The aim was a density of 7.09 g/cm³ for GeBi2Sb2Te7 (P-3m1), to within 0.01 g/cm³, by adjusting the biaxial strain in the (0001) plane. The calculations used rev-vdW-DF2 in VASP. Runs are possible at -3.6, -2.4, -1.2 and 0 % and at no other settings.

At 0 %, the calculation gives 6.94 g/cm³. At this point the result is too low. It is known that stretching a crystal usually lowers its density, so the search moves to -1.2 %. This gives 7.01 g/cm³. Linearly, the target would be reached at about -2.6 %. The nearest setting available is -2.4 %, and it yields 7.09 g/cm³. The result is within the tolerance, which ends the search after three runs.